**Screening sheets that contain tellurium for a target electron affinity**

Which of 13 sheets that contain tellurium reaches an electron affinity of 4.29 eV, within 0.04 eV? We compute candidates one by one using HSE06@PBE in GPAW. Before these calculations, another method, r2SCAN+rVV10, relaxes the crystal structures. Earlier calculations supply the band gap of the candidates. They appear in the following table.

| candidate | form | band gap (eV) |
|---|---|---|
| BiSb5Te6Se3 | 2 layers | 0.75 |
| PbPTe3 | 2 layers | 1.46 |
| W2Te3S | single layer | 1.50 |
| GeSnSb4Te8 | 2 layers | 0.68 |
| GeSnBi4Te8 | single layer | 1.01 |
| Sn2TeSe | 2 layers | 1.23 |
| MoTe4Br | single layer | 1.56 |
| MoTe2 | turned 180°, Te over Mo | 1.39 |
| WTe2 | single layer | 1.47 |
| GeBiSbTe4 | single layer | 1.21 |
| SnBiSbTe4 | 2 layers | 0.72 |
| Ge2TeSe | 2 layers | 1.19 |
| WMoTe3Se | 2 layers | 1.43 |

The choice follows a trend from earlier results: in sheets that contain tellurium, the band gap and electron affinity mostly move in opposite directions, so a larger band gap points to a smaller electron affinity. First candidate: WMoTe3Se. Its electron affinity comes out at 3.59 eV. That is too low, so we move to a crystal with a smaller band gap: BiSb5Te6Se3, at 0.75 eV. It gives 4.28 eV. That settles it. This crystal is the one sought, found after two runs.